## Selection of a crystal by formation energy from crystals that contain copper

Which of 13 crystals that contain copper comes to a formation energy of -0.95 eV/atom, within 0.04 eV/atom, was determined through successive SevenNet-0 calculations in SevenNet, one candidate per run. The mean nearest-neighbour distance of each candidate is known from earlier calculations and is listed in the following table.

| candidate | structure | mean nearest-neighbour distance (Å) |
|---|---|---|
| CuSbSeO | R3m | 2.2077 |
| Zn4FeCu | P6/mmm | 2.4975 |
| CoNiCu4Sn2 | C2/m | 2.5841 |
| Co2CuS4 | spinel | 2.2556 |
| NiCu5AgPt | Pmm2 | 2.5584 |
| Co3Cu3Sn2 | Pmm2 | 2.5768 |
| Al8Cu3Pt | C2 | 2.5240 |
| Cu2PbO2 | C2/c | 1.9505 |
| CuAuSn8 | C222 | 2.8328 |
| MgCu2SiSe2S2 | Fmm2 | 2.2808 |
| Al5CuAg | P-6m2 | 2.7075 |
| ScInCu2O4 | C2/m | 1.9288 |
| CuBiO2 | P2_1/m | 1.9280 |

For crystals that contain copper, earlier calculations indicate that the formation energy is mostly higher where the mean nearest-neighbour distance is larger. The search made use of this.

For Co2CuS4, the first crystal calculated, the formation energy is -0.43 eV/atom.

The result lies above the target, and the search moves to a smaller mean nearest-neighbour distance. For Cu2PbO2 (1.9505 Å) the calculation yields -0.73 eV/atom.

As the value is above the target, CuBiO2 is chosen next for its smaller mean nearest-neighbour distance of 1.9280 Å, and it gives -0.96 eV/atom.

Its result meets the target of -0.95 eV/atom within the tolerance, which identifies it as the crystal sought.